To find which of 16 crystals that contain tantalum has a density of 7.085 g/cm³ within 0.100 g/cm³, I calculated the density for one candidate at a time with PBE+D3(BJ) in VASP.

The table below gives the known mean atomic mass of each candidate.

| candidate | structure | mean atomic mass (u) |
|---|---|---|
| ScTaTe2Se2 | P-6m2 | 106.5 |
| TaIrS4 | P2/m | 83.6 |
| TaSn2Se2S4 | P-3m1 | 78.3 |
| TaTe2 | P6_3mc | 145.4 |
| Ta2PIN2 | Pc | 91.3 |
| TaMoS4 | Cm | 67.5 |
| Ta2SeS3 | P3m1 | 89.5 |
| HfTaW2S8 | P-6m2 | 82.0 |
| TaVS4 | P-6m2 | 60.0 |
| TiTaSe2S2 | P-6m2 | 75.1 |
| HfTaVSe6 | P3m1 | 98.2 |
| TaWSe4 | P-3m1 | 113.4 |
| TaBiSe4 | P-6m2 | 117.6 |
| HfTaSe4 | C2/m | 112.6 |
| TaS2 | rutile | 81.7 |
| Ta2VMoS8 | Pmm2 | 63.8 |

Looking at earlier results for crystals that contain tantalum, the ones with a higher mean atomic mass mostly show a higher density, so the mean atomic mass serves as a guide in the choice. For TaSn2Se2S4, the first one tried, the density is 5.855 g/cm³. That is too low, so the next candidate should have a higher mean atomic mass: ScTaTe2Se2, with 106.5 u. It gives 7.132 g/cm³. So this crystal is the one, found after two runs.